# Search over biaxial strain in the (0001) plane for a chosen density of states near the Fermi level of V3IrO6 (R3m)

For V3IrO6 (R3m), the biaxial strain in the (0001) plane is varied until the density of states near the Fermi level reaches 0.562 states/eV per atom within 0.005 states/eV per atom. All runs use PBE in GPAW 26.7.0. Runs are available only at the following settings: -3, -1.5, 0, +1.5 and +3 %.

The first run, at +3 %, gives 0.672 states/eV per atom. With the first run at an end of the range and its value too high, only one direction is left to explore. The workflow continues with +1.5 %: 0.656 states/eV per atom.

The direction was right, the step too small. Continuing to −1.5 % gives 0.594 states/eV per atom. A straight line through the last two runs reaches the target at about −3.0 %. The nearest available setting is −3 %, which gives 0.562 states/eV per atom. This is within the tolerance of the target, and the search ends after four runs.